The change in volume per atom of AlBSbN (Pmm2) is to be brought to -8.3 %, within 0.3 %, by choosing the pressure. Calculations use PBEsol in VASP. Only the settings 3, 6, 9 and 12 GPa are available for calculation.

Starting at 12 GPa, the result is -10.0 %. A value that is too low at the end of the range leaves only one direction open. This was the case for the first run. The next run used 9 GPa. The calculation gave -8.1 %. With -8.1 %, the run at 9 GPa meets the target of -8.3 %. The search used two runs.